For Ga2In2Se3S (single layer) we ask which biaxial strain in its plane gives a mean nearest-neighbour distance of 2.5095 Å within 0.0020 Å. The answer comes from a series of PET-OMat-S calculations carried out in UPET 0.3.1. The available settings are -1.5, -0.75, 0, +0.75 and +1.5 %, and no others can be used for a run.

We start at −1.5 % and obtain 2.4828 Å.

So far the result is too low. We know that stretching a crystal usually moves its atoms apart, and this tells us which side to move to. The next setting is 0 %, and it gives 2.4981 Å.

We moved in the right direction, just not far enough. The next run, at +0.75 %, gives 2.5058 Å.

The direction was right, the step too short. At +1.5 %, further on, the result is 2.5136 Å.

No available setting meets the target. The neighbouring settings +0.75 % and +1.5 % bracket 2.5095 Å, yet neither result is within the tolerance. We keep +0.75 % as the closest, with 2.5058 Å, and note that a straight line between the two results crosses 2.5095 Å at about +1.11 %.